Tuning the transverse speed of sound of ZnS (zinc blende) by share of Zn replaced by Be

This run series determines the share of Zn replaced by Be at which the transverse speed of sound of ZnS (zinc blende) reaches 2.9 km/s, within 0.1 km/s. Each run is a PBEsol calculation in VASP 6.6.1. Runs are possible only at the following settings: 0, 25, 50, 75 and 100 %.

The starting setting is 50 %. The calculated value there is 3.7 km/s.
The value is too high. One run is not enough to know which way to go. A second run at 75 % provides this. It gives 4.3 km/s.
A straight line through the last two runs reaches the target at about 17 %. The nearest available setting is 25 %. The run at 25 % gives 3.2 km/s.
The last two results define a straight line. This line meets the target at about 11 %. The next run uses the nearest setting, 0 %, and gives 2.9 km/s.
The result is close enough to the target. The search finishes after four runs.